Our goal here is a uniaxial stress of 3.508 GPa for SiGeO4 (Cmmm), within 0.800 GPa. We vary the strain along [100] under uniaxial stress and calculate each setting with PBEsol in VASP. The settings we can actually compute are -1.6, -0.8, +0.8 and +1.6 %, and that is the full list.

Running first at +1.6 %, we get 7.335 GPa. Right now we are too high. Here the physics helps: more stretching needs more tensile stress. That points us to +0.8 %, which gives 3.798 GPa. Close enough: the result sits within the tolerance, so the search ends here.